Matching a set defect formation energy within point defects in crystals that contain zirconium

For 10 point defects in crystals that contain zirconium, the question is which one has a defect formation energy of 4.7 eV, give or take 0.2 eV. The defect formation energy of each candidate is calculated in turn with PBE+D3(BJ) in the unnamed code.

The table below lists the maximum shift of a host atom of each candidate, taken from earlier calculations.

| candidate | crystal structure | defect | max. shift of a host atom (Å) |
|---|---|---|---|
| ZrPCl | P3m1 | Cl vacancy, +2.4% biaxial strain in the (0001) plane, cell of 26 atoms | 0.17 |
| ZrSeS | P3m1 | S-on-Se antisite (site 1 of 3), cell of 36 atoms | 0.03 |
| Zr3TiSe7S | P3m1 | Se vacancy (site 3 of 7), cell of 35 atoms | 0.28 |
| ZrTiSe2S2 | P3m1 | S-on-Se antisite (next to 3 Ti), cell of 24 atoms | 0.04 |
| Zr2TeS3 | P3m1 | S vacancy (site 1 of 3), cell of 23 atoms | 1.05 |
| ZrTiSe4 | P2/m | Ti interstitial, cell of 25 atoms | 0.13 |
| ZrHfTe2Se2 | P3m1 | Hf vacancy, cell of 23 atoms | 0.37 |
| Zr2Hf3Se10 | P-3m1 | H interstitial, cell of 46 atoms | 0.15 |
| BaZrTe6 | Amm2 | Te vacancy (site 1 of 6), cell of 31 atoms | 0.28 |
| ZrHf2S6 | C2/m | Hf vacancy, cell of 26 atoms | 0.90 |

Guided by earlier results for point defects in crystals that contain zirconium, the search assumes that a larger maximum shift of a host atom mostly means a higher defect formation energy.

The first candidate is the Te vacancy in BaZrTe6, and its defect formation energy comes out as 0.3 eV.

That is too low, so a crystal with a larger maximum shift of a host atom comes next: the Hf vacancy in ZrHf2S6, with 0.90 Å. It gives 7.2 eV.

With the result too high, the Hf vacancy in ZrHfTe2Se2 follows, having a smaller maximum shift of a host atom of 0.37 Å. It gives 4.8 eV.

The Hf vacancy in ZrHfTe2Se2 meets the target with 4.8 eV, close enough to 4.7 eV, after three runs.